Target: a minimum direct gap of 4.16 eV for GeN2 (Pa-3), within 0.02 eV. Setting: biaxial strain in the (001) plane. Method: HSE06 in the unnamed plane-wave code. The crystal structures were relaxed with r2SCAN beforehand. Calculations are available only at 0, +0.5, +1 and +1.5 %.

Run one uses +0.5 % and gives 4.26 eV.

Too high so far. With one run, the way is unclear. We test +1.5 %, which gives 4.05 eV.

A linear estimate from the last two runs gives about +0.98 %. We run at +1 %, the closest setting, and obtain 4.15 eV.

This value is close enough to 4.16 eV. The search is complete after three runs.